Search of crystals that contain carbon for a set value of Young's modulus

Calculations with SevenNet-l3i5 in SevenNet 0.13.0 are used to find, among 10 crystals that contain carbon, one whose Young's modulus is 137.10 GPa within 10.00 GPa. Candidates are taken one at a time.

Earlier calculations provide the formation energy of every candidate, as listed in the following table.

| candidate | structure | formation energy (eV/atom) |
|---|---|---|
| Ta4VC5 | R-3m | -0.588 |
| NbGaC2 | P6_3mc | 0.290 |
| Ta7WCN5 | Amm2 | -0.758 |
| KB3C5 | Amm2 | 0.073 |
| Si7Ge4PbC4 | P3m1 | 0.387 |
| K2Ge2CS | P3m1 | 0.042 |
| LaRe2SiC | Cmcm | -0.458 |
| TaV2MoCN3 | P3m1 | -0.659 |
| TaNbVC3 | I4mm | -0.514 |
| TiNb2CN2 | P-6m2 | -0.860 |

In earlier results for crystals that contain carbon, a lower Young's modulus was mostly found where the formation energy was higher. This relation, limited to crystals that contain carbon, is used to select candidates.

The first candidate is K2Ge2CS, with a Young's modulus of 61.43 GPa.

The value is too low. A crystal with a lower formation energy is taken next, LaRe2SiC (-0.458 eV/atom), and gives 135.67 GPa.

The search therefore ends here, after two runs, with this crystal as the answer.